Among 9 films that contain selenium, one with an electron affinity of 3.6 eV, within 0.1 eV, was sought by calculating candidates in sequence with VASP and TPSS. Before these calculations, I relaxed the crystal structures with PBE.

The band gap of each candidate is known from earlier calculations and is listed in the following table.

```
candidate         crystal structure                    film  band gap (eV)
Li3PSe4(100)                  I-42m                  14.9 Å           1.47
Pb2TeSe(11-20)                 R-3m                   9.0 Å           1.14
HgSe(110)               zinc blende                   4.4 Å           1.22
Zr3Ti3Se4O8(001)                  –  8 Å, Se at the surface           1.08
Sb4Te3Se3(010)                 C2/m                   8.3 Å           1.13
Zn2TeSe(11-20)                 P3m1                   8.4 Å           2.03
Mg5TeSe3S(100)                 Imm2                   4.3 Å           2.77
Cd5TeSe4(100)                 I-4m2                   6.7 Å           1.40
ZnCd2Se3(100)                 I-4m2                   8.5 Å           1.59
```

Earlier results show a tendency among films that contain selenium: a larger band gap mostly goes with a smaller electron affinity. This served as a guide for the choice. I began with Mg5TeSe3S(100), which gave 3.0 eV. As the result was below the target, the next candidate needed a smaller band gap. Zn2TeSe(11-20), with 2.03 eV, gave 3.6 eV. Its value matches the target of 3.6 eV within the tolerance, so this is the crystal I was looking for.